Using PBE calculations in GPAW 26.7.0, one crystal at a time, we look among 13 films that contain antimony for an electron affinity of 4.55 eV, within 0.05 eV. Before these calculations, the structures were relaxed with PBEsol, a different method.

We start from what earlier calculations have already established, namely the band gap of each candidate, given in the table that follows.

\begin{tabular}{lrrr}
\hline
candidate & crystal structure & film & band gap (eV) \\
\hline
Sb2O3(001) & Pccn & 8.1 Å & 2.1 \\
Al4Ga2Sb3P3(11-20) & – & 9 Å, P at the surface & 0.7 \\
B2SbAs(11-20) & R3m & 7.1 Å & 0.3 \\
SrZn2SbAs(11-20) & P3m1 & 8.7 Å & 0.8 \\
In2SbAs(11-20) & R3m & 8.9 Å & 0.8 \\
BiSbSe3(010) & Cc & 7.5 Å & 1.0 \\
GaInSbP(11-20) & P3m1 & 4.2 Å & 1.4 \\
Al3In3SbAs3P2(10-10) & P31m & 6.2 Å & 0.9 \\
AlInSbN(11-20) & P3m1 & 3.9 Å & 1.6 \\
Ga2SbAs(11-20) & R3m & 10.4 Å & 0.5 \\
Li3Sb(110) & Fm-3m & 6.9 Å & 0.6 \\
Ga2InSb2As(11-20) & P3m1 & 4.3 Å & 1.3 \\
IrSbTe(100) & Pca2\_1 & 12.8 Å & 0.2 \\
\hline
\end{tabular}

For films that contain antimony, earlier results indicate that band gap and electron affinity mostly run against each other. A larger band gap tends to mean a smaller value of electron affinity, and we let this steer the search. The search opens with Sb2O3(001), whose electron affinity is 3.32 eV. This is too low, so we turn to a crystal with a smaller band gap: In2SbAs(11-20), whose band gap is 0.8 eV. It gives 3.95 eV. The value lies below the target, so the next candidate should have a smaller band gap. We take IrSbTe(100), with 0.2 eV, and obtain 4.57 eV. The result meets the condition, so this is the crystal sought, found after three runs.